To find a minimum direct gap of 6.21 eV, within 0.20 eV, among 11 crystals of three elements, we calculate the minimum direct gap of single candidates in turn, with HSE06 in VASP.

Below is the volume per atom of each candidate, taken from earlier calculations.

| candidate | volume per atom (Å³) |
|---|---|
| SiC2N4 (Pn-3m) | 20.869 |
| Rb3TeF (Pm-3m) | 34.295 |
| TaAgO3 (cubic perovskite) | 12.401 |
| GaIn6As7 (R3) | 27.559 |
| HfZnN2 (R-3m) | 11.063 |
| SrZn2P2 (P-3m1) | 20.715 |
| SnSiO4 (F-43m) | 22.098 |
| Li3TaO4 (I-43m) | 9.291 |
| GaAgTe2 (I-42d) | 30.847 |
| ZrSnS4 (P-4m2) | 23.681 |
| CaSn2O5 (C2/c) | 14.136 |

Earlier results for crystals of three elements show that those with a larger volume per atom mostly have a smaller minimum direct gap. We use this to guide the choice. The search opens with HfZnN2. Its minimum direct gap is 3.84 eV. This is too low, so we turn to a crystal with a smaller volume per atom: Li3TaO4, whose volume per atom is 9.291 Å³. It gives 6.08 eV. That is close enough to the target of 6.21 eV, so this crystal is our answer.